## Search of crystals of space group R3m for a target volume per atom

This memo records a search among 13 crystals of space group R3m for a volume per atom of 23.407 Å³ within 0.400 Å³, calculating one candidate at a time with PET-OMAD-S+D3(BJ) in UPET.

The candidates and their known mean atomic mass values are as follows.

| candidate | mean atomic mass (u) |
|---|---|
| MoSe2 | 84.6 |
| Be3CdSe3S | 51.1 |
| GaAlP2 | 39.7 |
| GaAlAs2 | 61.6 |
| Ga4InSb5 | 100.3 |
| GaAlN2 | 31.2 |
| MgZnSe2 | 61.9 |
| AlGaAsP | 50.7 |
| Ga2AsP | 61.3 |
| Zn2TeSe | 84.3 |
| GaAlSb2 | 85.1 |
| Sb2Te2S | 106.2 |
| CdS | 72.2 |

Among crystals of space group R3m, mean atomic mass and volume per atom mostly rise together in earlier results: a higher mean atomic mass goes with a larger volume per atom. The search uses this.

The first candidate is GaAlAs2, with a volume per atom of 22.145 Å³. Since the value falls short of the target, CdS is chosen next for its higher mean atomic mass of 72.2 u. Result: 24.035 Å³. From a straight line through the two latest results, the target corresponds to a mean atomic mass of about 68.7 u. The next candidate is MgZnSe2, at 61.9 u, with a result of 23.426 Å³. This is the crystal sought, and the search ends.